Search over biaxial strain in the (001) plane for a target mean nearest-neighbour distance in Cs2RbBiF6 (Fm-3m)

Objective: a mean nearest-neighbour distance of 2.5715 Å ± 0.0008 Å for Cs2RbBiF6 (Fm-3m), reached by adjusting the biaxial strain in the (001) plane. Method: PET-OMat-S, run in UPET 0.3.1. Runs can only be made at the following settings: -0.8, 0, +0.8 and +1.6 %.

The first run, at +1.6 %, gives 2.5767 Å. Status: the value is too high. It is known that stretching a crystal usually moves its atoms apart. Setting +0.8 % lies on the side this indicates, and its result is 2.5741 Å.

A straight line through the last two runs reaches the target at about 0.00 %. The nearest available setting, 0 %, gives 2.5716 Å. The search ends here, since the result is close enough to the target. Total: three runs.

The following table records each of the runs above in the sequence in which they were made.

```
strain (%)  mean nearest-neighbour distance (Å)
1.6                                      2.5767
0.8                                      2.5741
0                                        2.5716
```